Here's a search for the biaxial strain in the (0001) plane at which K5AgS3 (P-62m) has a maximum zone-centre phonon frequency without LO shift of 270.8 cm⁻¹ (tolerance 2.0 cm⁻¹). All runs are PBEsol, done in VASP 6.6.1. The calculations can only be done at -3, -1.5, 0, +1.5 and +3 %. Any answer has to come from that set.

The first run, at 0 %, gives 259.1 cm⁻¹. Too low. With only one point it isn't clear which way to move, so I tried +1.5 % next and got 249.1 cm⁻¹. A straight line through the last two runs hits the target at about -1.8 %. The nearest setting available is -1.5 %, which gives 270.1 cm⁻¹. Good enough, as it's inside the tolerance, and the search ends there.